I wanted to find the strain along [010] under uniaxial stress at which InSe (C2/m) has a minimum direct gap of 0.794 eV (tolerance 0.001 eV), so I ran FLEUR MaX-R8.1 with LDA at several settings. I should mention that the geometries were relaxed beforehand with PBE+D3(BJ). I can't choose the setting freely. The runs can be done at 0, +0.75, +1.5 and +2.25 % and at no other values.

Starting at 0 %, I got a value of 0.877 eV.

The value from my first run was too high, and that run had used the last setting available in that direction. That left one side only, so I tried +1.5 % and got 0.794 eV.

Close enough to the target, so I stopped here.